The aim was to find which of 11 crystals of 5 elements had a formation energy of −2.064 eV/atom, within 0.070 eV/atom. The formation energy was calculated for one candidate at a time with PBEsol in VASP 6.6.1.

Before the search, the mean nearest-neighbour distance of each candidate was already known from earlier calculations:

```
candidate             mean nearest-neighbour distance (Å)
Y2Ti4AgAuO12 (Pm)                                    1.94
HfTiSn2Pb4O12 (I4mm)                                 2.10
TaNbCrMoC2 (P3m1)                                    2.08
Zr3Hf3SN6O2 (Cm)                                     2.15
Li2ZnGeSe2S2 (Fmm2)                                  2.32
GaAgHg2SeS3 (Cm)                                     2.40
Mg4Ga2Ag2Se3S5 (P1)                                  2.37
Ga3InSb2AsP (Cm)                                     2.48
Al2GaInSb2As2 (Pm)                                   2.53
In4Cu4TeSe3S4 (P1)                                   2.37
Zn3Cd3Te2Se3S (Cm)                                   2.49
```

The choice of the next candidate was guided by earlier results for crystals of 5 elements: in these, a larger mean nearest-neighbour distance was mostly found together with a higher formation energy. Zn3Cd3Te2Se3S was taken as the first candidate. Its formation energy was −0.532 eV/atom. The result was above the target, and the next candidate was chosen with a smaller mean nearest-neighbour distance. This was Zr3Hf3SN6O2 (2.15 Å), which gave −2.057 eV/atom. This crystal met the target of −2.064 eV/atom and was therefore the one sought.